Screening of crystals of space group Cm that contain arsenic for a chosen volume per atom

Here the question is which of 13 crystals of space group Cm that contain arsenic reaches a volume per atom of 23.6 Å³ within 0.3 Å³, answered by calculating one candidate at a time with PBE in CP2K 2026.2. The table that follows gives the mean atomic mass of each candidate, known in advance.

| candidate | mean atomic mass (u) |
|---|---|
| Ga4SbAs3 | 78.18 |
| In4SbAs3 | 100.73 |
| AlIn2SbAs2 | 88.04 |
| Al3AsP2 | 36.30 |
| Al3In2SbAs4 | 73.20 |
| Al3In3Sb2As2P2 | 73.39 |
| Al2InSb2As | 81.20 |
| Al3Ga3Sb2As4 | 69.44 |
| Ga8As7P | 69.58 |
| AlIn2As2N | 70.08 |
| Al4SbAs3 | 56.81 |
| GaIn5As3P3 | 80.13 |
| Al2GaAs3 | 58.08 |

The choice of candidates was guided by earlier results for crystals of space group Cm that contain arsenic, in which those with a higher mean atomic mass mostly show a larger volume per atom.

First in line is GaIn5As3P3, yielding 27.3 Å³. As the value is above the target, Al2GaAs3 is chosen next for its lower mean atomic mass of 58.08 u, and it gives 23.7 Å³. Hence this crystal is the one being looked for, and no further candidates need to be examined.